Using the unnamed code with PBE, I determine which of 8 crystals of space group I4/mmm that contain tin has a Young's modulus of 94.8 GPa, to within 6.0 GPa, by calculating one candidate after another.

Earlier calculations give the following formation energy for the candidates.

```
candidate      formation energy (eV/atom)
YScSn                             -0.6643
Y2InSn5                           -0.4413
CuAgSn                             0.0437
Ba4Zr2SnPbO12                     -2.6028
Ba3Sn2O7                          -2.2686
SnPb6Se7                          -0.5486
Ba4ZrTiSn2O12                     -2.6822
KLaZrSnO6                         -2.6460
```

Guide for the search: among crystals of space group I4/mmm that contain tin, earlier results show that a higher formation energy mostly comes with a lower Young's modulus.

Run 1: KLaZrSnO6, with a Young's modulus of 210.3 GPa. With the result above the target, I go to a higher formation energy and calculate YScSn (-0.6643 eV/atom). It gives 94.4 GPa. With this crystal the target is met, and I end the search after two runs.